# Search over strain along [0001] under uniaxial stress for a chosen band gap of AlGaO3 (R3c)

Runs with PBEsol in ABINIT are used to find the strain along [0001] under uniaxial stress at which AlGaO3 (R3c) reaches a band gap of 3.772 eV. A deviation of up to 0.010 eV is accepted. Calculations are available only at -3, -1.5, 0, +1.5 and +3 %.

The first run is at 0 %. It gives 3.857 eV.

The value so far is above the target. The direction of change is not yet known. A second run at +1.5 % gives 3.777 eV. The result matches the target of 3.772 eV within the tolerance. No further run is needed.